Biaxial strain in the (001) plane and the band gap of BAs (zinc blende)

Calculations with HSE06@PBE in GPAW 26.7.0 are used to determine the biaxial strain in the (001) plane at which BAs (zinc blende) has a band gap of 1.64 eV, within 0.02 eV. Structural relaxation preceded the calculations and was carried out with PBE. Runs can be carried out at -2.4, -1.6, -0.8 and 0 %, and at no other settings.

The search begins at 0 %, where the result is 1.86 eV. Because the opening run at the extreme end of the range already produced a value above the target, the search could move in one direction only. At -0.8 % the result was 1.75 eV.

A straight line through the last two runs reaches the target at about -1.60 %. The nearest available setting is -1.6 %, which gives 1.65 eV. This lies within the tolerance, and the search ends.

The following table collects every run described in this article, arranged in the sequence in which it was performed.

| strain (%) | band gap (eV) |
|---|---|
| 0 | 1.86 |
| -0.8 | 1.75 |
| -1.6 | 1.65 |